We look for the biaxial strain in its plane that brings the film height of Zr2Se3S (single layer) to 3.247 Å, with a tolerance of 0.010 Å, using PBEsol calculations in GPAW 26.7.0. Calculations can only be run at the following settings: -3, -1.5, 0, +1.5 and +3 %.

The first run, at 0 %, gives 3.198 Å. The result is below the target. To find which way to go, we make a second run at −1.5 %, which gives 3.248 Å. The target of 3.247 Å is met within the tolerance, and the search ends here. If we interpolate between the runs, exactly 3.247 Å corresponds to about −1.47 %.